The task is to find, among 9 crystals of four elements, a crystal with a minimum direct gap of 3.891 eV, within 0.100 eV. Each candidate is calculated in turn with PBEsol in GPAW 26.7.0.

From earlier calculations we already know the formation energy of each candidate:

```
candidate,structure,formation energy (eV/atom)
Y2CuAgO4,P-6m2,-2.369
LaYMgO4,Aem2,-3.231
Y2GaInS6,P-6m2,-1.289
KHfPBr2,P-6m2,-1.218
ScPbSe2I,I-4m2,-0.933
Sc2TaNbO8,Immm,-3.157
K2VAgS4,Fddd,-0.958
Sc2SnPbO6,R-3,-2.438
Cs2KLiCl4,P4mm,-1.937
```

For crystals of four elements, earlier results suggest a simple guide: a higher formation energy usually comes with a smaller minimum direct gap.

First up is Sc2TaNbO8. Its minimum direct gap is 2.300 eV.

The value falls short, so we look for a lower formation energy. LaYMgO4 has -3.231 eV/atom and gives 3.899 eV.

This is close enough, so the search ends with this crystal after two runs.